A crystal is sought among 10 crystals that contain yttrium whose volume per atom lies within 0.400 Å³ of 12.802 Å³. The candidates are calculated in turn with PBEsol, run in VASP 6.6.1. The mean atomic mass of each candidate is known beforehand. The values are:

| candidate | mean atomic mass (u) |
|---|---|
| Y2ScAl2In3N8 (Pm) | 45.83 |
| YGa2InO6 (P-3m1) | 43.92 |
| LuY3Pt4Sb4 (P-43m) | 142.42 |
| YScGaAu (F-43m) | 100.14 |
| YGa2N3 (I-4m2) | 45.06 |
| Y2TaNbO8 (C2) | 48.30 |
| LaYS2 (P4/mmm) | 72.98 |
| Y2CoNiO6 (P4mm) | 39.14 |
| Y2Mg3Ag5 (Amm2) | 79.01 |
| La2LuYO6 (P3m1) | 63.77 |

For crystals that contain yttrium, earlier results indicate that a higher mean atomic mass mostly goes with a larger volume per atom. The search uses this relation. First, YScGaAu is calculated, with a volume per atom of 20.654 Å³. Since the value exceeds the target, we turn to a crystal with a lower mean atomic mass, Y2TaNbO8 (48.30 u). Its result is 12.075 Å³. The last value is too low. Choosing a higher mean atomic mass leads to La2LuYO6, with a mean atomic mass of 63.77 u, which gives 14.362 Å³. The search ends here without a result. According to the results so far and the rule that guided the search, the mean atomic mass of the wanted crystal should lie in the interval from 48.30 u to 63.77 u. No untried candidate has a mean atomic mass in that interval. The closest value, 12.075 Å³, belongs to Y2TaNbO8.